## BiSbTe2Se (Cm): mean nearest-neighbour distance against biaxial strain in the (001) plane

Question: at which biaxial strain in the (001) plane does the mean nearest-neighbour distance of BiSbTe2Se (Cm) reach 2.9774 Å, within 0.0006 Å? Calculations with PET-OMat-S+D3(BJ) in UPET answer it. We can run at -3, -1.5, 0, +1.5 and +3 % only.

Starting at 0 % gives 2.9741 Å. Stretching a crystal usually moves its atoms apart. With the current value too low, the next setting is +3 %, which yields 2.9800 Å. Drawing a straight line through the last two results puts the target near +1.7 %. The closest available setting is +1.5 %, which gives 2.9777 Å. With this result inside the tolerance, the search is complete.

The runs described above are listed below in the order they were made.

| strain (%) | mean nearest-neighbour distance (Å) |
|---|---|
| 0 | 2.9741 |
| 3 | 2.9800 |
| 1.5 | 2.9777 |